To identify which of 13 films with (11-20) faces had an ionisation energy of 5.720 eV within 0.050 eV, the candidates were calculated individually with PBEsol in Quantum ESPRESSO. For each candidate, the band gap obtained in earlier calculations is listed in the table that follows.

```
candidate           crystal structure              film  band gap (eV)
In3As2P(11-20)                   P3m1             6.4 Å            0.4
Ga2In3As2P3(11-20)                R3m             6.1 Å            0.4
Al5As3P2(11-20)                   R3m             7.9 Å            1.1
Ga2In3As3P2(11-20)                R3m             8.3 Å            1.1
MgZnSe2(11-20)                    R3m             6.1 Å            2.3
B4PN3(11-20)                     P3m1             4.0 Å            0.1
AlGa4P5(11-20)                    R3m             7.7 Å            1.1
AlCuO2(11-20)                P6_3/mmc             7.1 Å            1.5
LiScS2(11-20)                   P-6m2            17.4 Å            1.2
Ge(11-20)                    P6_3/mmc  10.0 Å, H-capped            1.1
Ga4InP5(11-20)                    R3m             3.9 Å            1.8
MgTiBi2O6(11-20)                  R-3            11.3 Å            2.0
Al2GaInP4(11-20)                 P3m1             3.9 Å            2.0
```

In earlier results for films with (11-20) faces, crystals whose band gap was larger mostly also had a higher ionisation energy. Candidates were chosen with this in mind.

The first calculation, for AlGa4P5(11-20), yielded 5.449 eV.

The value lay below the target, so the search moved to a larger band gap. For AlCuO2(11-20), with 1.5 eV, the calculation gave 4.646 eV.

The outcome for AlCuO2(11-20) did not follow the rule of thumb, showing that the band gap was only a partial guide, and the search continued. Being too low, the result led to the choice of MgZnSe2(11-20), a crystal with a larger band gap of 2.3 eV, which yielded 5.821 eV.

To lower the result, a candidate with a smaller band gap was selected, namely MgTiBi2O6(11-20) (2.0 eV). It gave 5.724 eV.

This crystal satisfied the requirement of 5.720 eV, and the search closed after four runs.